Tuning the density of states near the Fermi level of HfRh3 (Cu3Au type) by pressure

The aim here is a density of states near the Fermi level of 0.806 states/eV per atom for HfRh3 (Cu3Au type), accurate to 0.005 states/eV per atom, and the setting to vary is the pressure. All runs use PBEsol in VASP. The calculations are limited to a fixed set of settings, namely 0, 5, 10, 15 and 20 GPa, and no values in between are available.

We begin at 0 GPa and obtain 0.856 states/eV per atom. With the first run at one end of the range and its value too high, there is only one direction left to search. 5 GPa comes next and yields 0.828 states/eV per atom. The straight line through the two most recent results crosses the target close to 8.9 GPa. So we run at 10 GPa, the nearest setting, and get 0.804 states/eV per atom. The result is close enough to the target of 0.806 states/eV per atom, and no further runs are needed.